To identify which of 10 crystals that contain boron has an estimated Vickers hardness of 23.72 GPa, within 1.00 GPa, candidates are calculated singly with PBE in VASP 6.6.1.

Previously calculated values of formation energy are as follows.

| candidate | formation energy (eV/atom) |
|---|---|
| B4PN3 (P-43m) | -0.53 |
| AlB3SbP3 (Amm2) | 0.16 |
| Ga3BP4 (P-43m) | -0.28 |
| B6Sb3AsP2 (P31m) | 0.18 |
| B4Sb2AsP (P-42m) | 0.18 |
| AlBSbP (R3m) | -0.10 |
| B3PN2 (I-4m2) | -0.50 |
| Al3BAs2P2 (Pmm2) | -0.30 |
| AlGaB2N4 (Pm) | -0.67 |
| BP (R-3m) | -0.33 |

Among crystals that contain boron, those with a higher formation energy have mostly had a lower estimated Vickers hardness in earlier results, and the search uses this as a guide. First, Ga3BP4 is calculated. Its estimated Vickers hardness is 9.52 GPa. The value lies below the target, so B4PN3, whose formation energy is lower at -0.53 eV/atom, is calculated next. It gives 39.44 GPa. A straight line through the last two results puts the target at a formation energy of about -0.40 eV/atom. Of the remaining candidates, BP comes nearest (-0.33 eV/atom) and gives 23.86 GPa. This lies inside the tolerance, which identifies this crystal as the one sought.